The task is to find the biaxial strain in the (0001) plane at which GaP (R-3m) has a density of 3.723 g/cm³, to within 0.010 g/cm³. The answer is sought through PBE calculations in CP2K 2026.2. Calculations are available at the following settings only: 0, +1.2, +2.4 and +3.6 %.

At 0 %, the starting point, the result is 3.958 g/cm³. The last value was too high, and stretching a crystal usually lowers its density. Accordingly, +2.4 % is tried next and yields 3.800 g/cm³.

A linear estimate from the last two results places the target near +3.6 %. The closest setting that can be used is +3.6 %, which yields 3.723 g/cm³. This falls within the tolerance of the target, so the search ends.